Finding the strain along [001] under uniaxial stress that gives Cr3SiO8 (Pmmm) the wanted density

At which strain along [001] under uniaxial stress does Cr3SiO8 (Pmmm) have a density of 4.488 g/cm³? We accept a deviation of 0.004 g/cm³. The calculations use PET-OMat-S in UPET. Pick the setting from this list: 0, +0.8, +1.6 and +2.4 %. Other values cannot be run.

First we calculate at 0 %. This gives 4.548 g/cm³. With +1.6 % we get 4.490 g/cm³. We chose this setting because the last value was too high and stretching a crystal usually lowers its density. This lies within the tolerance. The search took two runs.